Target: a density of 7.978 g/cm³ ± 0.060 g/cm³ for ZrWMo2Te6Se2 (Pm). Runs with rev-vdW-DF2 in VASP 6.6.1 vary the pressure until the target is met. Runs are possible only at 0, 2, 4 and 8 GPa.

Starting at 0 GPa, the calculation returns 7.635 g/cm³.

The current result is too low. It is known that pressure raises the density. This points to 4 GPa, which gives 8.307 g/cm³.

A linear estimate places the target at about 2.0 GPa. Since 2 GPa is the nearest available setting, the next run uses it and gives 8.010 g/cm³.

This lies within the tolerance, so the search ends after three runs.